The question is which of 15 crystals that contain tungsten has a minimum direct gap of 1.783 eV, within 0.030 eV. The minimum direct gap is calculated for one candidate at a time with HSE06@PBE in GPAW. All structures had been relaxed beforehand, with PBE+D3(BJ).

The candidates are listed with their known mean atomic mass.

\begin{tabular}{lr}
\hline
candidate & mean atomic mass (u) \\
\hline
W3MoSe4S4 (Pmm2) & 91.0 \\
W2Mo2Se7S (Cm) & 95.4 \\
W2TeSe3 (C2/m) & 122.0 \\
W3MoSe2S6 (Cm) & 83.1 \\
WMoTeSe3 (P2/m) & 107.4 \\
WMoSe3S (Cm) & 91.5 \\
W2Te3Se (P3m1) & 138.2 \\
WMoTe2Se2 (P3m1) & 115.5 \\
W3MoTe2Se6 (Pm) & 114.7 \\
W4SeS7 (R3m) & 86.6 \\
WTeS (P-3m1) & 114.5 \\
W2Se3S (P3m1) & 106.1 \\
WTeSe (C2/m) & 130.1 \\
W3MoSe8 (Pmm2) & 106.6 \\
W2TeS3 (Pmc2\_1) & 98.6 \\
\hline
\end{tabular}

Previous calculations on crystals that contain tungsten mostly show a smaller minimum direct gap for those with a higher mean atomic mass. The search was guided accordingly.

The first candidate is WTeSe, for which 1.454 eV is obtained.

Since the value is too low, a lower mean atomic mass is looked for. WMoTeSe3 (107.4 u) is chosen and gives 1.433 eV.

Against the rule of thumb, WMoTeSe3 led further from the target, which shows that more than the mean atomic mass matters. The search is continued nonetheless. With the result below the target, W3MoSe2S6 is calculated next, as its mean atomic mass of 83.1 u is lower. This yields 2.026 eV.

Following a straight line through the last two results, a mean atomic mass of about 93.1 u should fit. WMoSe3S, with 91.5 u, is the nearest remaining and gives 1.786 eV.

The search is complete at this point. The crystal sought is this one, found after four runs.